For Mo6C5 (C2/m), we search for the biaxial strain in the (001) plane that gives a density of 8.047 g/cm³ within 0.010 g/cm³, calculating each setting with LAK in VASP. Keep in mind that calculations are available only at -0.8, 0, +0.8 and +1.6 %, so the answer has to be one of these settings.

The calculation at 0 % comes out at 8.212 g/cm³. So far the result is too high. Recall that stretching a crystal usually lowers its density. Following that, we try +1.6 % next and obtain 8.048 g/cm³. That is close enough to the target of 8.047 g/cm³, and the search ends after two runs.